Crystals that contain gallium screened for a target density

Task: among 15 crystals that contain gallium, find one with a density of 4.608 g/cm³ ± 0.090 g/cm³. Candidates are calculated one by one with vdW-DF-cx in SIESTA 5.4.2.

The candidates are listed with their known mean atomic masses:

```
candidate    structure  mean atomic mass (u)
Ga6AsP5             R3                 54.01
AlGaO3              Cm                 28.94
GaInBiI         P6_3mc                130.11
LiGaO2            Cmmm                 27.17
SrLaGaO4          I4mm                 51.46
GaAlN2              Cm                 31.18
Sc2GaInS6           R3                 46.68
GaAs       zinc blende                 72.32
Ga2SbAs          P-4m2                 84.03
GaSnTe2         P4/mmm                110.91
AlGa2As2N           Cm                 55.05
Al3GaO6             R3                 24.67
Ga4AsPN2         P-42m                 51.60
ScGaN2            R-3m                 35.67
GaAgSe2          P-4m2                 83.88
```

For crystals that contain gallium, a higher mean atomic mass has mostly been found together with a higher density in earlier results. The next candidate was selected on this basis.

For SrLaGaO4, taken first, the density is found to be 6.396 g/cm³.

Too high. Next is Al3GaO6, whose mean atomic mass is lower (24.67 u). Result: 4.549 g/cm³.

This result meets the target of 4.608 g/cm³, so the crystal sought has been found, after two runs.